Here the biaxial strain in the (001) plane serves as the setting to be tuned. The goal is a volume per atom of 11.629 Å³ for Sc2ZnO4 (spinel), within 0.020 Å³, as calculated with PET-OMAD-S in UPET. Runs could be carried out at -2, -1, 0, +1 and +2 % and at no other setting.

The first run, at 0 %, gives 11.752 Å³.

The last result was too high. The correction follows from the fact that stretching a crystal usually gives it more volume. The next run was made at -1 %. This gave 11.634 Å³. This value is within the tolerance. The search ends after two runs.